# Finding the biaxial strain in the (001) plane that gives V2CoSe2S2 (Cm) the wanted volume per atom

At which biaxial strain in the (001) plane does the volume per atom of V2CoSe2S2 (Cm) reach 14.587 Å³, within 0.020 Å³? To answer this, we ran LDA calculations in VASP. We only have calculations at -0.5, 0, +0.5 and +1 %, so those are the settings to choose from.

A first calculation at 0 % comes out at 14.487 Å³.

The value so far is too low. Since stretching a crystal usually gives it more volume, the next setting to try is +0.5 %, which gives 14.589 Å³.

That counts as a match for the target, and the search ends here after two runs.

An interpolation between the runs puts the exact value of 14.587 Å³ at about +0.490 %.